The question is which of 12 crystals that contain magnesium has a band gap of 0.7 eV, within 0.1 eV. It is answered by calculating the band gap of the candidates one by one, with WC in FLEUR MaX-R8.1. Before these calculations, the crystal structures had been relaxed with PBEsol. Before the search is started, the mean atomic mass is known for every candidate, as shown below.

```
candidate      structure  mean atomic mass (u)
Mg2AgAuSb2         P-4m2                 99.50
Mg3TeSe2          Cmc2_1                 59.74
CaMg2Bi2           P-3m1                101.33
LiMg2Au          Heusler                 63.13
K2MgHfO4            C2/m                 43.12
MgCuSb      half-Heusler                 69.87
Mg3ZnO4             R-3m                 25.29
MgIn4CdO8          F-43m                 51.71
CaMg2Sb2           P-3m1                 66.44
MgH2                Imma                  8.77
MgAlGaO4             R3m                 26.43
MgZn3O4             Imm2                 35.56
```

In earlier results for crystals that contain magnesium, crystals with a higher mean atomic mass mostly showed a smaller band gap. Candidates are therefore picked with this trend in mind.

1. A value of 0.5 eV is obtained for CaMg2Bi2, the first candidate.
2. The value is too low. The next candidate is therefore Mg2AgAuSb2, whose mean atomic mass of 99.50 u is lower, and 0.0 eV is found for it.
3. For Mg2AgAuSb2, the result moved away from the target rather than towards it. It can be seen that mean atomic mass is not the only thing that matters. The search is therefore carried on. A lower mean atomic mass should bring the value up, so CaMg2Sb2 is chosen, with 66.44 u. Its result is 0.7 eV.

This crystal is therefore the one that was looked for, and the search is complete.